### Matching a required minimum direct gap within a set of crystals that contain selenium

Aim: among 10 crystals that contain selenium, find one with a minimum direct gap of 1.491 eV (tolerance 0.090 eV). Each candidate is calculated in turn with G0W0@HSE06, using VASP 6.6.1. These calculations use geometries relaxed earlier with r2SCAN.

Before starting, the mean atomic mass of each crystal is available, as follows.

\begin{tabular}{lr}
\hline
candidate & mean atomic mass (u) \\
\hline
ZnSe (zinc blende) & 72.18 \\
Pb3Te2Se (P-3m1) & 159.30 \\
Zn3CdTe2Se2 (P3m1) & 90.21 \\
AlAuSe2 (I-42d) & 95.47 \\
Zn2CdSeS2 (P3m1) & 64.38 \\
Pb3Te2Se (I4/mmm) & 159.30 \\
GaAgHg2Se3S (Cm) & 105.97 \\
NaGaHg2Se3S (Cm) & 95.36 \\
LiGaSeS (I2\_12\_12\_1) & 46.92 \\
Al2TeSe4 (I4/m) & 71.06 \\
\hline
\end{tabular}

Guide for the search: among crystals that contain selenium, the mean atomic mass and the minimum direct gap have mostly moved in opposite directions in earlier results, a higher mean atomic mass going with a smaller minimum direct gap. The first crystal calculated is Al2TeSe4, giving 3.145 eV. Too high, so next a crystal with a higher mean atomic mass: GaAgHg2Se3S (mean atomic mass 105.97 u), which gives 0.714 eV. The last two results, joined by a straight line, meet the target at a mean atomic mass of about 94.81 u. Of the remaining crystals, NaGaHg2Se3S (95.36 u) is closest. It gives 1.445 eV. This crystal meets the target of 1.491 eV. Search ended after three runs.